Tuning the lattice parameter c of InN (wurtzite) through the share of N replaced by As

Using r2SCAN in the unnamed code, we search for the share of N replaced by As at which the lattice parameter c of InN (wurtzite) equals 6.534 Å to within 0.070 Å. The only settings at which we can run the calculation are 0, 33.3, 66.7, 83.3 and 100 %.

Our first run is made at 100 % and returns 7.084 Å. A value that is too high at an end of the range tells us which way to go, since settings exist on one side only. The next step is 66.7 %, and this run gives 6.578 Å. That falls within the tolerance, so no further runs are needed, and the search is complete after two runs.